## Search for the biaxial strain in the (001) plane at which TiSiGe (C2/c) reaches a given in-plane stress

For TiSiGe (C2/c), the biaxial strain in the (001) plane is varied until the in-plane stress comes to 3.3 GPa within 0.4 GPa. Runs use UPET with PET-MAD-S 1.6. Each run must use one of the following settings: -1.6, -0.8, +0.8 and +1.6 %.

The first run, at -0.8 %, gives -1.8 GPa.

The value is too low, and more stretching needs more tensile stress. The next setting is therefore +1.6 %, with a result of 3.1 GPa. That is close enough to 3.3 GPa, and no further runs are made.